We looked for a crystal with a Young's modulus of 294.2 GPa, give or take 20.0 GPa, among 11 crystals that contain carbon. Candidates were calculated one by one with LDA in the unnamed plane-wave code.

Earlier calculations give the formation energy of each candidate, listed below.

| candidate | formation energy (eV/atom) |
|---|---|
| TiTaNbC3 (P3m1) | -0.778 |
| MoSiC2 (P6_3mc) | 0.288 |
| Si7SnC8 (F-43m) | -0.082 |
| Hf4CN2 (I4/mmm) | -1.520 |
| Ti6C5N (C2/m) | -1.168 |
| YTaC2 (R-3m) | -0.575 |
| ZnCo6GeC2 (P4/mmm) | -0.128 |
| Tl4C3 (R-3m) | 1.592 |
| HfTa2C3 (Immm) | -0.821 |
| Si11C (R3) | 0.088 |
| NbSiC2 (P6_3mc) | 0.141 |

The choice is guided by earlier results for crystals that contain carbon, where the Young's modulus is mostly lower when the formation energy is higher.

1. The search begins with YTaC2, at 406.7 GPa.
2. That is too high, so next comes a crystal with a higher formation energy: Si11C, at 0.088 eV/atom. It gives 171.9 GPa.
3. Drawing a straight line through the last two points, the target should sit near a formation energy of -0.257 eV/atom. ZnCo6GeC2 is nearest among those left, with -0.128 eV/atom, and comes out at 285.6 GPa.

That fits, so the search stops with this crystal.